Using UPET and PET-MAD-S 1.6+D3(BJ), we look for the pressure at which the calculated volume per atom of Zr2TiO6 (P-3m1) equals 10.299 Å³, allowing a deviation of 0.020 Å³. You are limited to the settings 0, 3, 6 and 12 GPa, and no runs can be made at values in between.

As a starting point we take 12 GPa, and the result is 9.852 Å³. Our current result is too low, and we know that pressure lowers the volume per atom. This tells us which side of the range to search, and the next run, with 3 GPa, gives 10.184 Å³. A linear estimate from the last two runs puts the target at roughly -0.1 GPa. The nearest setting available is 0 GPa, which gives 10.303 Å³. This meets the target of 10.299 Å³ within the tolerance, and the search is complete.